Searching crystals that contain silicon for a given mean nearest-neighbour distance

We seek, among 14 crystals that contain silicon, a crystal whose mean nearest-neighbour distance is 2.5038 Å, to within 0.0300 Å. Candidates are calculated one after another with PBEsol in VASP.

We know the mean atomic mass of all candidates beforehand. It is given in the table.

```
candidate      structure  mean atomic mass (u)
Hf6AlSiC4          P-6m2                    98
Mg2ZnAl2Si3N8         Pm                    23
TiSiGeN4              Cm                    29
Ca2SiGeN4            I-4                    30
AlMo4SiN2          P-6m2                    58
YPd2Si2           I4/mmm                    72
NbWSiC               R3m                    79
WSiGe2O8              P3                    40
YRh2Si2           I4/mmm                    70
Si8GeSn3            P31m                    54
SiCO4             C222_1                    17
Al3Mo3Si2Ge           C2                    55
HfTiSi2             R-3m                    71
SiSn3                 P1                    96
```

For crystals that contain silicon, previous results link the two properties. A higher mean atomic mass usually comes with a larger mean nearest-neighbour distance. This guides the choice.

A first calculation for Mg2ZnAl2Si3N8 gives a mean nearest-neighbour distance of 1.8116 Å. Since the value is too low, the next candidate should have a higher mean atomic mass. For YRh2Si2 (70 u), the result is 2.5171 Å. The tolerance is satisfied. The search ends with this crystal.